Question: which biaxial strain in the (110) plane brings the density of HfSi2SnO8 (I-4m2) to 6.158 g/cm³, within 0.010 g/cm³? We use SevenNet-l3i5 calculations in SevenNet to find out. The available settings are -2, -1, 0, +1 and +2 %. No other values can be used.

The search starts at -1 %, with a result of 6.109 g/cm³. With -2 % we get 6.162 g/cm³. We chose this setting because the last value was too low and stretching a crystal usually lowers its density.

This lies within the tolerance. The search took two runs. By interpolation between the runs, the value 6.158 g/cm³ lies at about -1.92 %.